Target: a mean nearest-neighbour distance of 2.643 Å for AlIn2Sb2As (P3m1), give or take 0.001 Å. The setting to find is the thickness of a film with (11-20) faces. Calculations are done with SevenNet-0 in SevenNet. The available settings are 4.4, 6.6, 8.9 and 11.1 Å. There are no runs at any other setting.

The first run is at 4.4 Å and gives 2.631 Å.

Too low at an extreme setting means the search can only move one way. The next run uses 6.6 Å and returns 2.643 Å.

That is within the tolerance, so the search stops here.